We look for the pressure at which the lattice parameter c of Zr5CuPb3 (P6_3/mcm) equals 5.9346 Å, allowing a tolerance of 0.0020 Å. The answer comes from calculations with PBE in VASP 6.6.1. Keep in mind that runs exist only for 0, 0.5, 1 and 2 GPa, so the answer must be one of these settings.

At 2 GPa, the starting point, the result is 5.9155 Å. The value so far is too low. Since pressure usually shortens the lattice parameters, the next setting to try is 0.5 GPa, which gives 5.9458 Å. Drawing a straight line through the last two points gives about 1.05 GPa for the target. The nearest setting we can use is 1 GPa. It gives 5.9355 Å. Since this lies within the tolerance, the search is finished.

The table below lists every run described above, in the order in which it was carried out.

| pressure (GPa) | c (Å) |
|---|---|
| 2 | 5.9155 |
| 0.5 | 5.9458 |
| 1 | 5.9355 |